At which share of Br replaced by I does the band gap of Cs2AgBiBr6 (Fm-3m) come to 0.97 eV, within 0.03 eV? Calculations with MS2, carried out in VASP 6.6.1, are used to answer this. The crystal structures had been relaxed with r2SCAN before these calculations. A run may be performed at each of the settings 0, 33.3, 66.7, 83.3 and 100 %, but at no other setting.

A first run is made at 83.3 %. It gives 0.89 eV.

This value is too low. Since a single run does not show in which direction to move, a second run is made at 100 %. It gives 0.82 eV.

The straight line through the two most recent results meets the target at roughly 64 %. At 66.7 %, the nearest setting available, the result is 0.96 eV.

This lies within the tolerance of the target value, and no further runs are needed.